At what biaxial strain in the (0001) plane does the minimum direct gap of SiGe (R-3m) come to 0.20 eV? A result within 0.01 eV is accepted, and each run is made with PBE+SOC in VASP. Prior to these calculations, each crystal structure was relaxed with PBE. The settings at which a calculation may be performed are restricted to -2, -1, 0 and +1 %.

The search is begun at 0 %, where 0.31 eV is found.

This is too high, and from a single run the direction of the next step cannot be known. A second run is therefore made at +1 %, giving 0.20 eV.

The target of 0.20 eV is thus met within the tolerance, and the search is complete after two runs.